We search for the biaxial strain in the (11-20) plane at which the maximum zone-centre phonon frequency without LO shift of GaInAsP (P3m1) reaches 338 cm⁻¹ within 1 cm⁻¹, computing each run with PBEsol in VASP. We restrict the calculations to the settings -0.5, 0, +0.5 and +1 %, since the setup admits no others.

We start at +0.5 % and obtain 334 cm⁻¹. The result falls short of the target. We test +1 % to learn which way the value moves and get 330 cm⁻¹. From a linear estimate through the last two points, the target lies at about 0.00 %. At the nearest setting, 0 %, we find 338 cm⁻¹. The result meets the target of 338 cm⁻¹ within the tolerance, so the search stops here.